The question is which biaxial strain in the (001) plane gives Sr2Pb2SO3 (Fmm2) a minimum direct gap of 1.34 eV, to within 0.03 eV, and it is answered by HSE06@PBE calculations in GPAW. Before these calculations, the structures were relaxed with rev-vdW-DF2, which is not the method used for the values themselves. Calculations are available only at -1.6, -0.8, 0, +0.8 and +1.6 %, so the answer has to be chosen from among these settings.

The first run, at 0 %, gives 1.28 eV.

That lies below the target. To learn which way to move, we add a run at −1.6 %, which gives 1.60 eV.

The target now lies between the results at −1.6 % and 0 %, so the next run is at −0.8 %, between the two. It gives 1.42 eV.

No available setting meets the tolerance. The settings −0.8 % and 0 % are neighbours and their results bracket 1.34 eV, but both miss it by too much. The best we can offer is 0 %, which gives 1.28 eV, while linear interpolation between the two places the target at roughly −0.34 %.